## Selection of a crystal by Young's modulus from crystals of four elements

Which of 14 crystals of four elements comes to a Young's modulus of 121.31 GPa, within 8.00 GPa, was determined through successive SevenNet-0 calculations in SevenNet 0.13.0, one candidate per run.

Values of the volume per atom from earlier calculations are available for all candidates and are given in the table.

```
candidate     structure  volume per atom (Å³)
HfTiCO           P4/mmm                  11.2
Ti3Ta3Si2C4        P3m1                  12.6
WGe2SnO8           P2/m                  11.1
BaSrRu2O6         Fm-3m                  13.0
TiRu2MoSi2       Pmc2_1                  14.3
K2NbSbO6          Fm-3m                  13.2
Zn6CdHgSe8           Cm                  25.2
Ga3InAs2P2         Fmm2                  23.4
FeCoNiPt           Pmmm                  12.4
Sn4PbTe4Se       I4/mmm                  32.4
Si5GeSn3C9         P31m                  12.7
MnFeNi5Pt          Immm                  11.9
ZrSi2SnO8          Immm                  10.4
Mn2Fe2Co3Pt7       P4mm                  13.8
```

For crystals of four elements, earlier calculations indicate that the Young's modulus is mostly lower where the volume per atom is larger. The search made use of this.

1. The search begins with Ti3Ta3Si2C4, which gives 223.52 GPa.
2. Since the value exceeds the target, the next candidate is Ga3InAs2P2, whose volume per atom is larger at 23.4 Å³. Its result is 72.96 GPa.
3. The result lies below the target, and the search moves to a smaller volume per atom. For TiRu2MoSi2 (14.3 Å³) the calculation yields 89.22 GPa.
4. Too low a value calls for a smaller volume per atom, so Si5GeSn3C9, with 12.7 Å³, follows and gives 244.92 GPa.
5. The straight line connecting the two most recent results reaches the target at a volume per atom of about 14.0 Å³, so Mn2Fe2Co3Pt7, with 13.8 Å³, is calculated next. It gives 125.90 GPa.

This crystal is therefore the one that was sought, and the search ended there.